**Determination of the share of Ti replaced by Ta that gives TiGe2 (Fddd) the required lattice parameter b**

The question addressed here is which share of Ti replaced by Ta gives TiGe2 (Fddd) a lattice parameter b of 8.6162 Å, with a tolerance of 0.0007 Å. The answer is obtained from r2SCAN calculations in GPAW. Runs can be carried out at 0, 8.33, 12.5 and 25 % only.

The first run, at 0 %, gives 8.6051 Å. With the first run placed at the limit of the range and its value below the target, the choice of direction is fixed. The workflow proceeds to 12.5 %, for which the result is 8.6166 Å. The deviation from 8.6162 Å is within the tolerance. The search is therefore complete after two runs.